Pressure required for a given volume per atom of AgGaS2 (I-42d)

For AgGaS2 (I-42d), the pressure is sought at which the volume per atom equals 20.4 Å³ within 0.1 Å³. All runs use PBEsol in ABINIT. Of all possible settings, only 0, 1, 2 and 4 GPa are covered by calculations.

Starting at 0 GPa yields 21.0 Å³. At this point the value is too high. From physics, pressure lowers the volume per atom, so 2 GPa comes next, with a result of 20.4 Å³. The search is complete after two runs, since the result lies within the tolerance.